### Search over the strain along [11-20] under uniaxial stress for a target minimum direct gap in Zn5SeS4 (R3m)

The target is a minimum direct gap of 1.362 eV ± 0.005 eV for Zn5SeS4 (R3m). The strain along [11-20] under uniaxial stress is varied and each setting is evaluated with PBE in Quantum ESPRESSO. Calculations are available only at the following settings: -2.25, -1.5, -0.75 and 0 %.

The search starts at 0 %, giving 1.469 eV.

With the first result, obtained at the end of the range, exceeding the target, the remaining candidates all lie on one side. -1.5 % follows and yields 1.400 eV.

The linear estimate is -2.33 %. The nearest setting, -2.25 %, is calculated next and gives 1.361 eV.

This meets the target of 1.362 eV within tolerance, and the search stops.